At what shear strain between [001] and [010] does the mean nearest-neighbour distance of WMoSi4 (C2/m) reach 2.5592 Å, to within 0.0020 Å? Calculations with PET-OMAD-S in UPET answer the question. Any answer has to come from a short list, since runs are available at 0, +1.5, +3 and +4.5 % and nowhere in between.

A first calculation at +1.5 % comes out at 2.5867 Å. The result lies above the target. To learn which way to move, we need a second point, so the next run is at 0 %. It comes out at 2.5917 Å. Since the result moved the wrong way, +3 %, on the opposite side, comes next, with 2.5743 Å. A linear estimate from the last two runs points to roughly +5.6 %, so the next run is at +4.5 %, the nearest available, giving 2.5596 Å. The result is within the tolerance, so the search finishes after four runs.

The table that follows brings together every run mentioned so far, in the order in which it was made.

```json
[
  {"strain (%)": 1.5, "mean nearest-neighbour distance (Å)": 2.5867},
  {"strain (%)": 0, "mean nearest-neighbour distance (Å)": 2.5917},
  {"strain (%)": 3, "mean nearest-neighbour distance (Å)": 2.5743},
  {"strain (%)": 4.5, "mean nearest-neighbour distance (Å)": 2.5596}
]
```